Here we look for a crystal among 8 crystals of space group Pm-3m that contain selenium with an elastic constant C11 of 98.6 GPa, within 1.0 GPa, calculating the elastic constant C11 with PBEsol in GPAW 26.7.0 candidate by candidate.

For each candidate, the formation energy is known from earlier calculations:

| candidate | formation energy (eV/atom) |
|---|---|
| Ca3GeSe4 | -1.56 |
| Ba4Se3O | -1.97 |
| Ca4Te3Se | -1.71 |
| Ba4TeSe3 | -1.95 |
| Mg3ZnSe4 | -1.04 |
| Ge4SeS3 | -0.27 |
| Sr3GeSe4 | -1.54 |
| Ba3GeSe4 | -1.44 |

As a guide, earlier results show that crystals of space group Pm-3m that contain selenium with a higher formation energy mostly have a higher elastic constant C11.

1. The search starts with Mg3ZnSe4, which gives 129.5 GPa.
2. To bring the value down, a crystal with a lower formation energy is needed. Sr3GeSe4, with a formation energy of -1.54 eV/atom, gives 117.3 GPa.
3. Since the result is above the target, a crystal with a lower formation energy comes next. Ba4TeSe3, at -1.95 eV/atom, gives 88.6 GPa.
4. A linear estimate from the last two results points to a formation energy of about -1.81 eV/atom. Ca4Te3Se, at -1.71 eV/atom, is the nearest of those left, and its result is 98.4 GPa.

This crystal is within the tolerance, and the search is complete.